### Strain along [0001] under uniaxial stress as a means of fixing the volume per atom of AlBP2 (R3m)

This experiment determines, with PBEsol in Quantum ESPRESSO 7.5, the strain along [0001] under uniaxial stress at which AlBP2 (R3m) has a volume per atom within 0.01 Å³ of 15.96 Å³. Only the settings -0.8, 0, +0.8 and +1.6 % are available for the calculations.

Starting at 0 %, the calculation yields 15.81 Å³.

The current result is too low. It is known that stretching a crystal usually gives it more volume, so the search moves to +0.8 %, where the value is 15.88 Å³.

On a linear estimate the target lies at about +1.71 %. Of the settings available, +1.6 % is nearest. It gives 15.96 Å³.

This is within the tolerance, and the search ends.